Using HSE06@PBE in GPAW, we calculate the electron affinity of 16 films with (11-20) faces one by one until a value of 1.515 eV, within 0.100 eV, is found. The crystal structures had been relaxed with PBE before these calculations.

The table below lists the band gap of the candidates, as obtained in earlier calculations.

| candidate | crystal structure | film | band gap (eV) |
|---|---|---|---|
| GaP(11-20) | wurtzite | 7.8 Å | 2.435 |
| CdMoSnO6(11-20) | P312 | 10.7 Å | 3.775 |
| Mg2Cd2TeSe3(11-20) | P3m1 | 11.0 Å | 2.426 |
| NaBiTe2(11-20) | R-3m | 6.8 Å | 0.930 |
| Zn2CdSe3(11-20) | P3m1 | 6.2 Å | 2.560 |
| LiNbS3(11-20) | R3c | 12.6 Å | 1.889 |
| MgZnSeS(11-20) | P3m1 | 10.1 Å | 3.384 |
| LiYNCl(11-20) | R3m | 7.0 Å | 2.892 |
| CsNaCl2(11-20) | R-3m | 11.1 Å | 5.417 |
| GaBPN(11-20) | R3m | 9.6 Å | 1.775 |
| HfZnSb2(11-20) | R3m | 4.5 Å | 1.190 |
| HfAl2CdO6(11-20) | P-3m1 | 6.8 Å | 3.742 |
| LuYO3(11-20) | P3m1 | 7.2 Å | 4.309 |
| CdPbTeS(11-20) | R3m | 6.4 Å | 2.485 |
| MgZnSe2(11-20) | R3m | 4.1 Å | 3.647 |
| BaAg2S2(11-20) | P-3m1 | 4.4 Å | 2.267 |

The choice of the next candidate follows a tendency seen in earlier results for films with (11-20) faces, where a larger band gap mostly goes with a smaller electron affinity.

The first candidate is Mg2Cd2TeSe3(11-20), with an electron affinity of 3.857 eV. With the result above the target, we continue with CsNaCl2(11-20), whose band gap is larger at 5.417 eV. It gives 1.215 eV. With the result below the target, we continue with LuYO3(11-20), whose band gap is smaller at 4.309 eV. It gives 1.511 eV. This crystal is therefore the one that was sought, and the search ends after three runs.